### Looking among crystals that contain gallium for a given band gap

Question: which of the 12 crystals that contain gallium has a band gap of 4.248 eV, within 0.100 eV? I calculate the band gap with PBE+D2 in Quantum ESPRESSO 7.5, one candidate at a time. I did not relax the structures with the method used for these numbers. They were relaxed with PBE first.

For all candidates the mean atomic mass is known beforehand, as listed here:

| candidate | structure | mean atomic mass (u) |
|---|---|---|
| Ga2O3 | R-3c | 37.5 |
| YSc2GaN4 | R3m | 38.1 |
| AlGaIn2S6 | R3 | 51.9 |
| AlGaIn2O6 | R3 | 42.2 |
| Al2GaIn4Sb7 | R3m | 102.5 |
| Ga2PN | R3m | 46.1 |
| AlGa5P6 | Pm | 46.8 |
| Sc3GaO6 | R3 | 30.1 |
| AlGaIn2Se6 | R3 | 80.0 |
| Al3Ga3In2As6N2 | C2 | 62.3 |
| Al5GaIn2As6N2 | Cm | 57.0 |
| Al2GaAsP2 | Imm2 | 43.4 |

Earlier results for crystals that contain gallium show that those with a higher mean atomic mass mostly have a smaller band gap. I use this to choose the next candidate.

The first crystal I calculate is YSc2GaN4, with a band gap of 0.570 eV. The result is too low. Next is Sc3GaO6, with a mean atomic mass of 30.1 u, which is lower. It gives 4.266 eV. This is the crystal I was looking for, and the search ends after two runs.